### Looking for a target Debye temperature among crystals of two elements

This search goes through 14 crystals of two elements to find one with a Debye temperature of 270.28 K, within 10.00 K. The Debye temperature is calculated for one candidate at a time, using PET-OMat-S in UPET 0.3.1.

We start from the mean nearest-neighbour distance of the candidates, which earlier calculations have already provided.

```
candidate             mean nearest-neighbour distance (Å)
NiRu (P4/mmm)                                      2.5884
Cu3Ag (Cu3Au type)                                 2.6603
Ni5Pd2 (C2/m)                                      2.5512
TlI (rock salt)                                    3.5603
Si3P4 (P6_3/m)                                     2.2506
TiAs (NiAs type)                                   2.6097
GdZn (CsCl type)                                   3.1266
YPt2 (cubic Laves)                                 2.8742
TaMo2 (P4/mmm)                                     2.7644
NiGe (Pnma)                                        2.3578
Al2Ru (antifluorite)                               2.5381
PtTe2 (Pa-3)                                       2.7516
W5Mo2 (C2/m)                                       2.7497
CdSb2 (Pna2_1)                                     2.8523
```

Earlier results for crystals of two elements show that those with a larger mean nearest-neighbour distance mostly have a lower Debye temperature. We use that to pick the next candidate.

1. Our first calculation is for Si3P4. The result is 440.15 K.
2. That is too high, so we pick a crystal with a larger mean nearest-neighbour distance next: W5Mo2, whose mean nearest-neighbour distance is 2.7497 Å. It gives 379.08 K.
3. Too high, so the next candidate should have a larger mean nearest-neighbour distance. We take GdZn (3.1266 Å) and get 225.70 K.
4. Drawing a straight line through the last two points, the target should be near a mean nearest-neighbour distance of 3.0171 Å. We take YPt2 (2.8742 Å), the nearest one left, and get 272.87 K.

The result falls inside the tolerance, so this crystal is the one we were after.